The question for Si3Ge3SnC (Amm2) is which strain along [010] under uniaxial stress puts its mean nearest-neighbour distance at 2.222 Å, allowing 0.001 Å either way. We find out with PBEsol calculations in VASP. The settings available for the runs were -2, -1, 0, +1 and +2 %, and no others.

The first run, at 0 %, gives 2.228 Å. The value so far is too high. Since stretching a crystal usually moves its atoms apart, the next setting should lie on the side that corrects this, so we try −2 %, which gives 2.222 Å. Since the result now agrees with the target within the tolerance, no further runs are needed.